# Crystals that contain gallium: selection of a candidate by Young's modulus

The task is to identify which of 16 crystals that contain gallium has a Young's modulus of 192.73 GPa, within 5.00 GPa. The Young's modulus is calculated with PBEsol in VASP 6.6.1, one candidate at a time. The table below lists the formation energy of the candidates, taken from earlier calculations.

| candidate | formation energy (eV/atom) |
|---|---|
| NbGa3 (I4/mmm) | −0.3650 |
| Al2GaInSb4 (P-42m) | −0.0928 |
| GaIn3As4 (P-43m) | −0.2108 |
| AlGa2SbP2 (Cm) | −0.3105 |
| GaIn2P3 (P3m1) | −0.2386 |
| GaAlSb2 (I-42d) | −0.1132 |
| AlGa3BiSb3 (Pmm2) | −0.0589 |
| Y3GaN4 (R-3m) | −1.3967 |
| Ga2BP3 (I-4m2) | −0.2235 |
| Ga3InP4 (P-43m) | −0.3344 |
| AlGa3Ir4 (Im-3m) | −0.5328 |
| Y3GaN4 (P-43m) | −1.2024 |
| GaInCdSe4 (I-4) | −0.5634 |
| Ga2InSb3 (C222) | −0.0927 |
| GaAlSb2 (P2/m) | 0.0026 |
| GaInSbAs (Pmm2) | −0.1347 |

Among crystals that contain gallium, a higher formation energy has in earlier results mostly gone with a lower Young's modulus, and the selection is guided accordingly.

GaInCdSe4 is calculated first. Its Young's modulus is 47.01 GPa.

Since the result is too low, the search moves to a lower formation energy. The candidate Y3GaN4 (R-3m), whose formation energy is −1.3967 eV/atom, gives 189.66 GPa.

This result matches the target within the tolerance, so the crystal is the one being looked for. The search required two runs.